Target for Sb4Te3S3 (Cm): a formation energy of 0.0520 eV/atom, within 0.0030 eV/atom. I change the share of S replaced by Se and calculate each setting with PBEsol in VASP 6.6.1. My runs have to be done at one of 0, 33.3, 66.7 and 100 %.

First setting tried: 100 %. Result: −0.0123 eV/atom. My starting point was already at the end of the range, and the result there was too low. That leaves only one direction to go, so the next run was 33.3 %, which gave 0.0409 eV/atom. Closer, but not there yet. Going further in the same direction, 0 % gives 0.0508 eV/atom. Good enough: the result is within tolerance, and I made three runs in total.